Among 12 crystals of three elements, we look for one with a bulk modulus of 72 GPa, within 4 GPa, calculating each candidate separately with PBE+D3 in SIESTA. For each candidate, the formation energy is already available from earlier calculations.

| candidate | structure | formation energy (eV/atom) |
|---|---|---|
| Al3As2P | Imm2 | -0.5546 |
| Rb4ClF3 | Pm-3m | -2.6883 |
| CaCdCl4 | C2/m | -1.9562 |
| MgSnN2 | R3m | -0.4436 |
| CsRbF2 | P4/mmm | -2.9454 |
| Ba3Se2S | P-6m2 | -2.2418 |
| GaInSe2 | R3m | -0.5762 |
| LiBiO3 | R-3 | -1.2015 |
| CaMgGe | half-Heusler | -0.5470 |
| B2PN | Cm | -0.5166 |
| MgZnSe2 | R3m | -0.9526 |
| AlGa3Sb4 | P-43m | -0.1711 |

Among crystals of three elements, a higher formation energy mostly goes with a higher bulk modulus, according to earlier results. The search uses this to choose the next candidate.

1. The first candidate is Ba3Se2S, and its bulk modulus comes out as 42 GPa.
2. The result lies below the target. The next candidate therefore has a higher formation energy: CaCdCl4, at -1.9562 eV/atom, which gives 21 GPa.
3. For CaCdCl4, the result moved away from the target. This shows that the formation energy is not the whole story. The search goes on from here. Since the value is too low, we turn to LiBiO3, with a higher formation energy of -1.2015 eV/atom. The result is 70 GPa.

This crystal is the one that was looked for, and the search ends here.